The task is to find, among 9 crystals of space group P6_3mc, a crystal whose bulk modulus is 167.3 GPa, to within 5.0 GPa. Each candidate is calculated in turn with SevenNet-l3i5+D3(BJ) in SevenNet 0.13.0.

The following table shows the mean nearest-neighbour distance of the candidates, as found in earlier calculations.

| candidate | mean nearest-neighbour distance (Å) |
|---|---|
| SiC | 1.880 |
| Ga2InSb3 | 2.679 |
| Ga2InN3 | 1.980 |
| MgHgSe2 | 2.606 |
| MgS | 2.437 |
| Ga2InAs3 | 2.502 |
| Ga2InP3 | 2.395 |
| HfSiC2 | 1.967 |
| GaInSe2 | 2.561 |

The choice is guided by earlier results for crystals of space group P6_3mc. In these, a larger mean nearest-neighbour distance mostly comes with a lower bulk modulus. The search starts with SiC, which gives 217.3 GPa. This is too high, so a crystal with a larger mean nearest-neighbour distance comes next: Ga2InN3, with 1.980 Å. It gives 155.4 GPa. A linear estimate from the two most recent results suggests a mean nearest-neighbour distance of roughly 1.961 Å. The closest candidate left is HfSiC2, at 1.967 Å, which yields 165.1 GPa. This crystal therefore meets the target, and the search stops after three runs.